We look for a minimum direct gap of 1.10 eV, within 0.05 eV, among 12 single layers. Each candidate gets its own rev-vdW-DF2 calculation in VASP.

For each candidate, the mean nearest-neighbour distance is known from earlier calculations. The table shows these values.

```
candidate  mean nearest-neighbour distance (Å)
Pb4SeS3                                 2.7985
BeCl2                                   2.2587
ZrSn2S6                                 2.5736
ZrNCl                                   2.3395
Sb4Se3S3                                2.5811
In2SeS                                  2.5751
Al2Ge2S5                                2.5155
BiSb3Se6                                2.8305
Ga4Se3S                                 2.4289
SnSe2                                   2.7367
Pt4Se7S                                 2.4831
WMoSe4                                  2.5376
```

Earlier work on single layers links mean nearest-neighbour distance to minimum direct gap. A larger mean nearest-neighbour distance mostly comes with a smaller minimum direct gap. The choice of candidates follows this. We start with Ga4Se3S, which gives 2.12 eV. Since the result is too high, the next choice is WMoSe4, with a larger mean nearest-neighbour distance of 2.5376 Å. The calculation gives 1.51 eV. The last two results, joined by a straight line, suggest a mean nearest-neighbour distance of about 2.6107 Å. Next is Sb4Se3S3, whose mean nearest-neighbour distance of 2.5811 Å comes nearest. It gives 1.12 eV. This crystal is the one we were looking for. The search ends after three runs.